Calculations with PBEsol in GPAW, done for one candidate at a time, are used to find which of 16 crystals of space group Imma has a formation energy of -0.691 eV/atom, within 0.090 eV/atom. From earlier calculations, the mean nearest-neighbour distance of every candidate is already known, as listed below.

| candidate | mean nearest-neighbour distance (Å) |
|---|---|
| Zr4SiC | 2.34 |
| AlGaTe3 | 2.67 |
| Na2AlNiF7 | 1.94 |
| ZrTaW | 2.84 |
| AlGaSe3 | 2.45 |
| AlGaS3 | 2.31 |
| ZrHfSi2S2 | 2.58 |
| CaTi2S4 | 2.39 |
| CoCu | 2.49 |
| CaZn2 | 2.75 |
| CdTiO3 | 2.00 |
| TaNbC2 | 2.22 |
| AlCuRu | 2.47 |
| Pb2TeSe | 3.10 |
| CsPbIBr2 | 3.23 |
| SnSeS | 2.62 |

Since earlier results for crystals of space group Imma show a higher formation energy mostly where the mean nearest-neighbour distance is larger, the candidates are chosen with this in mind. The search begins with CoCu, which gives 0.160 eV/atom. Too high. Moving to a smaller mean nearest-neighbour distance, the next choice is TaNbC2 (2.22 Å), which yields -0.663 eV/atom. With this crystal found, the search is complete after two runs.